The question is what strain along the line at right angles to a shortest lattice vector under uniaxial stress brings the minimum optical phonon frequency of WS2 (single layer) to 297.43 cm⁻¹, give or take 0.50 cm⁻¹. It is settled by GFN1-xTB calculations in tblite. The available settings are 0, +0.8, +1.6 and +3.2 %, and no others.

The search begins at 0 %, which gives 308.40 cm⁻¹. The first run used the setting at one end of the range, and its value was too high. Only settings on one side remain, so +0.8 % is next. It gives 305.96 cm⁻¹. A straight line through the last two runs reaches the target at about +3.60 %. The nearest available setting, +3.2 %, gives 297.72 cm⁻¹. This lies close enough to the target of 297.43 cm⁻¹, and the search stops after three runs.

Summary of every run, earliest first.

```
strain (%)  min. optical phonon at Γ (cm⁻¹)
0                                    308.40
0.8                                  305.96
3.2                                  297.72
```